Dependence of the band gap of KLaSn2O6 (P4/mmm) on the shear strain between [110] and [001]

Calculations with PBE+D3(BJ), performed in CP2K, are used to find the shear strain between [110] and [001] at which KLaSn2O6 (P4/mmm) has a band gap of 1.355 eV, allowing a deviation of 0.004 eV. All structures had first been relaxed using PBEsol, and these calculations start from the relaxed geometries. Calculations are available only at the settings 0, +2.25, +4.5 and +6.75 %.

The initial run is made at +6.75 % and gives 1.308 eV. The result of the first run, made at an end of the range, is too low. Only settings on one side are left, and +2.25 % comes next, giving 1.383 eV. A straight line fitted to the previous two runs crosses the target at about +3.9 %. The next calculation uses the closest available setting, +4.5 %, and yields 1.355 eV. That result is within the tolerance, and the search is complete after three runs.

The following table summarizes every run in the order in which it was performed.

<table>
<tr><th>strain (%)</th><th>band gap (eV)</th></tr>
<tr><td>6.75</td><td>1.308</td></tr>
<tr><td>2.25</td><td>1.383</td></tr>
<tr><td>4.5</td><td>1.355</td></tr>
</table>